## Finding the biaxial strain in the (0001) plane at which CoPtO2 (R-3m) reaches a target Fermi velocity

For CoPtO2 (R-3m), the biaxial strain in the (0001) plane is sought at which the Fermi velocity comes to 5.82 ×10⁵ m/s, with a tolerance of 0.02 ×10⁵ m/s. Each run is an optB88-vdW calculation in CP2K. Before these calculations, all structures were relaxed with PBE. Calculations are available only at -2.25, -1.5, -0.75 and 0 %.

Beginning at 0 %, the calculation returns 5.86 ×10⁵ m/s. A value that is too high at the extreme setting of the range leaves only one direction open. The search continued with -1.5 % and obtained 5.71 ×10⁵ m/s. A straight line through the last two runs reaches the target at about -0.40 %. The nearest available setting is -0.75 %, which gives 5.81 ×10⁵ m/s. This satisfies the tolerance around the target 5.82 ×10⁵ m/s, and the search concludes after three runs.